At which thickness of a film with (100) faces does the electron affinity of WO3 (P4/ncc) come to 7.1 eV, within 0.1 eV? This is determined here by calculations with PBE, carried out in CP2K. Only the settings 5.3, 8, 10.7 and 13.4 Å were available for the runs.

Starting from 5.3 Å, the first result is 5.7 eV.

The opening run sat at one end of the available settings, and the value it produced was too low. The remaining candidates all lie on one side, so 8 Å comes next. Its result is 6.7 eV.

Since the change was in the right direction but too small, the next calculation goes further, to 10.7 Å, and gives 7.2 eV.

The result lies within the tolerance, and the search is complete after three runs.